We have 10 crystals that contain lithium and want one whose maximum zone-centre phonon frequency without LO shift is 542.50 cm⁻¹, plus or minus 9.00 cm⁻¹. One candidate at a time, we calculate it with PET-OMat-S in UPET.

So before starting, here is the bulk modulus of each candidate, as found in earlier calculations.

| candidate | structure | bulk modulus (GPa) |
|---|---|---|
| LiCu4S4 | P-3m1 | 52.1 |
| Li3Al2NiO6 | C2/m | 133.3 |
| LiNi3C | Pm-3m | 170.1 |
| Li2AlPTe | P4/mmm | 42.0 |
| Li4NiRu3O8 | R-3m | 108.8 |
| CsLiCoF4 | P4/mmm | 34.7 |
| Li3As | Fm-3m | 38.6 |
| Li4SiGeSe6 | Cm | 28.7 |
| Li2TaSbO6 | R-3 | 144.2 |
| Li2FeP2Te6 | P312 | 23.4 |

So for crystals that contain lithium, the earlier results suggest a rule: when the bulk modulus is higher, the maximum zone-centre phonon frequency without LO shift is mostly higher too. We use that to pick candidates.

The first candidate is Li2TaSbO6, which gives 831.21 cm⁻¹.

Since that's too high, we look for a lower bulk modulus. For Li4SiGeSe6 the bulk modulus is 28.7 GPa, and the result is 449.95 cm⁻¹.

A linear estimate from the last two results points to a bulk modulus of roughly 56.7 GPa. So we take LiCu4S4, whose bulk modulus is 52.1 GPa, and get 432.58 cm⁻¹.

Against what the rule of thumb suggests, LiCu4S4 takes us further from the target, which shows the bulk modulus isn't the whole story. We're under the target, so the next candidate should have a higher bulk modulus. Li4NiRu3O8 has 108.8 GPa, and it comes out at 545.82 cm⁻¹.

This result falls within the tolerance, which makes this crystal the one being looked for.